# Tuning the volume per atom of Zn5Te2S3 (C2) by strain along [010] under uniaxial stress

The question here is which strain along [010] under uniaxial stress gives Zn5Te2S3 (C2) a volume per atom of 23.42 Å³, within 0.01 Å³. We calculate the volume per atom with Stillinger-Weber, using LAMMPS. The calculations are possible at 0, +1, +2 and +3 % and at no other setting.

The first run, at 0 %, gives 23.35 Å³. The current value is too low, and stretching a crystal usually gives it more volume. The next setting is therefore +1 %. It returns 23.42 Å³. The search stops here, with two runs in total, because this value matches 23.42 Å³ closely enough.